Which of 9 crystals of space group R3m has a maximum atomic spin moment of 2.8 μB, within 0.1 μB? To answer this, we calculate the maximum atomic spin moment with revTPSS in VASP, one candidate at a time. These calculations start from structures that had been relaxed with PBEsol, not with the method used for the values themselves.

The following table shows the density of states near the Fermi level of the candidates, as found in earlier calculations.

| candidate | DOS within 0.2 eV of the Fermi level (states/eV per atom) |
|---|---|
| Fe3CoNi | 1.1 |
| FeCo2Pd2 | 0.9 |
| MnSbO3 | 0.1 |
| ScFeO3 | 0.5 |
| BiFeO3 | 0.5 |
| Hf2CoNiSi2 | 1.1 |
| MnCo2Pd2 | 0.9 |
| Co2NiPd2 | 1.1 |
| NbCrCN | 0.3 |

In earlier results for crystals of space group R3m, the density of states near the Fermi level and the maximum atomic spin moment have mostly moved in opposite directions, so that a higher density of states near the Fermi level usually means a smaller maximum atomic spin moment. We follow this pattern when choosing the next candidate. The search starts with Co2NiPd2, which gives 1.8 μB. As the value falls short of the target, a crystal with a lower density of states near the Fermi level is chosen next. This is FeCo2Pd2, at 0.9 states/eV per atom, and the result is 2.8 μB. With this result the search ends: this crystal is the one that was looked for.